**Screening crystals that contain strontium for a given band gap**

The aim is to find, among 12 crystals that contain strontium, a crystal whose band gap is 3.98 eV within 0.20 eV. Each candidate is calculated in turn with PBEsol in Quantum ESPRESSO.

Each candidate's formation energy is known from earlier calculations and appears in the following table.

| candidate | structure | formation energy (eV/atom) |
|---|---|---|
| SrHfBiSb | R3m | -0.645 |
| SrCaTa2O6 | Amm2 | -2.886 |
| Sr2Hg | I4/mmm | -0.419 |
| BaSrZr2O6 | I-42m | -3.387 |
| Sr2ScTaO6 | Amm2 | -3.239 |
| SrZrAl2O6 | I-42m | -3.119 |
| SrZrHfPbO6 | R3m | -2.994 |
| SrLiAlF6 | P312 | -3.596 |
| BaSrI2F2 | P2_1/m | -2.926 |
| SrCu5 | P6/mmm | -0.045 |
| SrCd3O4 | Pm-3m | -1.475 |
| SrAl2B2Se7 | R32 | -0.559 |

For crystals that contain strontium, earlier results show that the band gap is mostly smaller when the formation energy is higher, so the next candidate is chosen with that in mind. The first candidate is SrCu5, and its band gap comes out as 0.00 eV. The result is too low. Next is BaSrI2F2, whose formation energy is lower at -2.926 eV/atom, and it gives 4.02 eV. This crystal meets the target within the tolerance, which ends the search.